At which biaxial strain in the (001) plane does the minimum direct gap of TiO2 (I4_1/amd) reach 4.19 eV, within 0.01 eV? We answer this with calculations using B3LYP in the unnamed code. All structures had first been relaxed with PBEsol. The properties were then calculated with another method. The available settings are -2, -1, 0, +1 and +2 %. Values between them cannot be run.

The first setting tried is -2 %, which gives 4.43 eV. The result of the first run, made at the edge of the range of settings, was above the target. This leaves settings on one side only. Of these, -1 % is run next, with the result 4.33 eV.

A straight line through the last two runs reaches the target at about +0.4 %. The nearest available setting is 0 %, and it gives 4.26 eV. A linear estimate from the last two runs puts the target near +1.0 %. We use the closest available setting, +1 %. It gives 4.19 eV. This lies within the tolerance around the target, and the search is complete after four runs.